Finding the strain along [001] under uniaxial stress that gives RbNbO3 (Amm2) a target electronic permittivity

I searched for the strain along [001] under uniaxial stress at which the electronic permittivity of RbNbO3 (Amm2) comes to 5.526, with a tolerance of 0.030, running PBEsol in VASP. I can only run the calculations at -2.4, -1.2, 0, +1.2 and +2.4 %, so the answer has to come from one of those settings.

At +2.4 % the first calculation gives 5.095. A run at one limit of the range gave a value that is too low. The search can only move inward from there. Next comes 0 %, with a result of 5.383. From a linear estimate on the last two runs, the target should be at about −1.2 %. I went with −1.2 %, the nearest option, and it gives 5.535. That meets the target within the tolerance, after three runs.